Here's the question. At what pressure does the Fermi velocity of TiRu (CsCl type) reach 7.534 ×10⁵ m/s, within 0.020 ×10⁵ m/s? We answer it with PBE calculations in GPAW. Before these runs, the structures had already been relaxed, using PBEsol. Runs are possible at 0, 2.5, 5, 7.5 and 10 GPa. That's the full list.

The first run is at 5 GPa, and it gives 7.459 ×10⁵ m/s.

That's too low. One run doesn't tell us which way to go. So we try 7.5 GPa next. It gives 7.533 ×10⁵ m/s.

That is close enough to 7.534 ×10⁵ m/s. The search is done after two runs.